Task: find the thickness of a film with (10-10) faces that brings the mean nearest-neighbour distance of ZnS (wurtzite) to 2.257 Å (tolerance 0.002 Å). Method: LDA, program: GPAW. Only the following settings are available for calculation: 6.5, 9.7, 13 and 16.2 Å.

The search begins at 9.7 Å, where the value is 2.235 Å.

Too low. To find the direction, a second run follows at 16.2 Å, with the result 2.256 Å. The tolerance is met, so no further run is needed.